To find which of 15 crystals that contain lead comes within 0.07 eV of a minimum direct gap of 1.14 eV, I ran PBEsol in VASP for one candidate at a time. Below is the volume per atom of each candidate, taken from earlier calculations.

```
candidate      structure  volume per atom (Å³)
PbAs2O6            P-31m                12.784
CsKPb2Br6         P4/mmm                40.472
Zr2SnPb3O9          Cmmm                14.026
ZrTi2Pb3O9          Cmmm                12.827
Pb6SeS5            P-3m1                26.112
SnPbO3              Amm2                13.803
Cs2SnPbBr2Cl4     I4/mmm                36.081
SrHfTiPbO6          Pmmm                12.867
Pb2P2S7               C2                23.865
Cd3PbSe2S2            Cm                28.516
ZrPbS2F2            P4mm                16.766
CaTi2PbO6           Cmcm                11.608
CaSn2PbO6           Amm2                13.152
CdPbTe2             P3m1                39.485
CdPb4S5            P-6m2                29.926
```

The choice of candidates rests on earlier results for crystals that contain lead: those with a larger volume per atom mostly have a smaller minimum direct gap.

1. Cs2SnPbBr2Cl4 comes first. The calculation gives 0.85 eV.
2. Too low. I moved to a smaller volume per atom with CdPb4S5 (29.926 Å³), which gives 1.19 eV.

This crystal is the one being sought, so the search ends after two runs.